To find a density of 3.20 g/cm³, within 0.20 g/cm³, among 9 crystals with the antifluorite structure, I ran PBE calculations in VASP for one candidate after another.

Each candidate's mean atomic mass, which was available beforehand, is given below.

| candidate | mean atomic mass (u) |
|---|---|
| K2S | 37 |
| Li2Sn | 44 |
| Sr2V | 75 |
| Li2B | 8 |
| Cd2P | 85 |
| Mn2Zn | 58 |
| Ca2Sc | 42 |
| Mo2Ge | 88 |
| H2Se | 27 |

Among crystals with the antifluorite structure, a higher mean atomic mass has generally gone together with a higher density in earlier results. The selection here is guided accordingly.

The calculation for Ca2Sc, the first candidate, gives 1.59 g/cm³.

Too low, so Mn2Zn was next, as its mean atomic mass of 58 u is higher. The result was 5.77 g/cm³.

A linear estimate from the last two points places the target near a mean atomic mass of 48 u. The closest remaining candidate is Li2Sn, at 44 u, which yielded 3.17 g/cm³.

This crystal is accordingly the one that was being looked for, and no further candidates need to be examined.